# A search through crystals of three elements for a wanted density

The question in this part is which of 14 crystals of three elements has a density of 2.9 g/cm³, within 0.3 g/cm³, where the density is calculated for one candidate at a time with MACE-MPA-0 in MACE.

The table below lists the known mean atomic mass of all the candidates.

| candidate | structure | mean atomic mass (u) |
|---|---|---|
| CeAsO | P4/nmm | 77 |
| Li4S3O | P3m1 | 17 |
| VCoSi2 | P2_1 | 42 |
| Ni3PdSi8 | Cmmm | 42 |
| EuNb2O6 | P4/mmm | 48 |
| ZrHfC2 | P4/mmm | 73 |
| Ru2SiGe | P2_1/m | 76 |
| Al2CS | I-42d | 25 |
| Mg3Hf2O7 | Cmc2_1 | 45 |
| Ga5InN6 | R3 | 46 |
| Al5CoNi | Cm | 36 |
| InAgAu3 | P3m1 | 163 |
| Zr3MoN4 | P-6m2 | 53 |
| Co3CuAg2 | P3m1 | 76 |

Since earlier results for crystals of three elements show that a higher mean atomic mass generally comes with a higher density, this was used as a guide in the search. The first candidate is Ni3PdSi8, whose density comes out as 4.9 g/cm³. Because the last result is too high, Li4S3O was taken next, as its mean atomic mass of 17 u is lower, and the calculation gives 2.0 g/cm³. From a linear estimate based on the last two results, the target lies at a mean atomic mass of about 25 u. I therefore chose Al2CS, the nearest remaining candidate with 25 u, which gives 2.7 g/cm³. This value is sufficiently close to the target, so this crystal is the one the search was aiming for.